### Crystals that contain zinc: search by formation energy

This section searches 11 crystals that contain zinc for a formation energy of −0.606 eV/atom within 0.040 eV/atom, calculating one candidate after another with LDA in SIESTA 5.4.2.

The following table gives the known mean atomic mass of all candidates.

\begin{tabular}{lr}
\hline
candidate & mean atomic mass (u) \\
\hline
Zn7SeS6 (Imm2) & 52.1 \\
Zn2SeS (R3m) & 60.4 \\
ZnGeSe (P3m1) & 72.3 \\
Sc2ZnSnN4 (Pm) & 41.3 \\
Zn2Ni3Sn2 (C2/m) & 77.8 \\
ZnHg2PbTe4 (R3m) & 148.0 \\
TaZn3 (Cu3Au type) & 94.3 \\
MnZn3Be3Co (P-4m2) & 42.1 \\
CdZnS2 (P-6m2) & 60.5 \\
Zn6TeSe5 (R3) & 76.2 \\
Zn5HgS6 (Pm) & 60.0 \\
\hline
\end{tabular}

Rule from earlier results, limited to crystals that contain zinc: a higher mean atomic mass mostly goes with a higher formation energy. This rule guides the choice.

The first candidate is Zn2Ni3Sn2, with a formation energy of −0.096 eV/atom. The value is above the target, which calls for a lower mean atomic mass. Sc2ZnSnN4, at 41.3 u, gives −1.254 eV/atom. A straight line through the last two results puts the target at a mean atomic mass of about 61.7 u. Of the crystals left, CdZnS2 comes nearest, with 60.5 u, and gives −0.609 eV/atom. CdZnS2 meets the target with −0.609 eV/atom.